For PtSn2Se6 (P-3m1), the question is which pressure yields a change in volume per atom of −7.8 %, within 0.3 %. The answer is sought through PET-OMat-S+D3(BJ) calculations performed with UPET 0.3.1. The admissible settings are limited to 1.5, 3, 4.5 and 6 GPa.

A first calculation is made at 1.5 GPa, with the result −3.1 %. An extreme setting was used for the first run, and the resulting value exceeded the target. The remaining settings all lie on one side of it. Of these, 3 GPa came next and gave −5.7 %. On a linear estimate from the last two runs, about 4.2 GPa is required. The run at 4.5 GPa, closest to this, gives −7.7 %. With this result inside the tolerance, the search stops.